Using PBEsol+U in VASP, we calculate the minimum direct gap of 9 crystals of four elements one by one until a value of 3.27 eV, within 0.08 eV, is found. Values of the mean nearest-neighbour distance are already available for all candidates from earlier calculations and are summarized in the following table.

| candidate | mean nearest-neighbour distance (Å) |
|---|---|
| Ba3MgP2O (P4/mmm) | 2.557 |
| AlGaCu2Te4 (I-4) | 2.574 |
| Ba2HfTiO6 (Amm2) | 2.159 |
| BeCd3Se2S2 (P3m1) | 2.415 |
| MgZnCo4O8 (F-43m) | 1.896 |
| NaTi2BiO6 (R3) | 2.025 |
| HfTiPb2O6 (I4mm) | 2.079 |
| AlCuAsCl (R3m) | 2.326 |
| BaHfAl2O6 (R32) | 1.987 |

Among crystals of four elements, a larger mean nearest-neighbour distance has mostly gone together with a smaller minimum direct gap in earlier results, and the choice of candidates is guided by this.

We start with HfTiPb2O6, which gives 2.58 eV.

Because this is too low, the search moves to BaHfAl2O6, a crystal with a smaller mean nearest-neighbour distance of 1.987 Å. Its result is 3.23 eV.

This value agrees with the target of 3.27 eV within the tolerance, so this crystal is the one looked for.